The question is at which strain along [0001] under uniaxial stress the lattice thermal conductivity at 300 K of SiC (P6_3mc) reaches 337.04 W/(m K), within 4.00 W/(m K). This is answered by calculations with PBEsol in VASP 6.6.1. Apart from -0.8, 0, +0.8 and +1.6 %, no settings are accessible to the runs.

At 0 %, a value of 358.46 W/(m K) is obtained. Because the value lies above the target and the direction is unknown after one run, a run at +1.6 % followed. It gives 324.73 W/(m K). From a straight line through the two most recent results, the target should be met near +1.02 %. The run was made at +0.8 %, the nearest possible setting, giving 343.69 W/(m K). The closest result is 343.69 W/(m K), obtained with +0.8 %, and it is still outside the tolerance. The target of 337.04 W/(m K) lies between the results for +0.8 % and +1.6 %, which are neighbouring settings, so no further setting can be tried. Linear interpolation gives about +1.08 % as the point where the target would be reached.